### Which of the films that contain phosphorus has the wanted electron affinity

PBE+D4 calculations in CP2K 2026.2 are run one candidate at a time to find which of 9 films that contain phosphorus has an electron affinity of 4.382 eV, within 0.030 eV. Structures used here come from an earlier relaxation with PBEsol. Values of the band gap from earlier calculations are collected below for all candidates.

| candidate | crystal structure | film | band gap (eV) |
|---|---|---|---|
| InP(110) | zinc blende | 14.5 Å | 1.082 |
| In3AsP2(100) | I-4m2 | 8.4 Å | 1.144 |
| GaBP2(11-20) | P3m1 | 3.5 Å | 1.287 |
| GaP(110) | zinc blende | 9.6 Å | 0.941 |
| Ga2AsP(11-20) | P3m1 | 7.8 Å | 1.568 |
| Ca4P2O(100) | I4/mmm | 4.5 Å | 1.221 |
| BP(10-10) | wurtzite | 16.5 Å | 0.501 |
| Ga2PN(11-20) | R3m | 5.3 Å | 0.718 |
| Ga3In3As5P(100) | – | 12 Å, P at the surface | 0.953 |

Earlier results for films that contain phosphorus show that those with a larger band gap mostly have a smaller electron affinity, and this guides the choice.

1. Starting with Ga2PN(11-20), the electron affinity comes out as 4.452 eV.
2. Too high. Next comes Ga3In3As5P(100), whose band gap is larger at 0.953 eV, and it gives 4.174 eV.
3. Too low. Next comes GaP(110), whose band gap is smaller at 0.941 eV, and it gives 4.379 eV.

This matches the target of 4.382 eV within the tolerance, and after three runs the crystal sought has been found.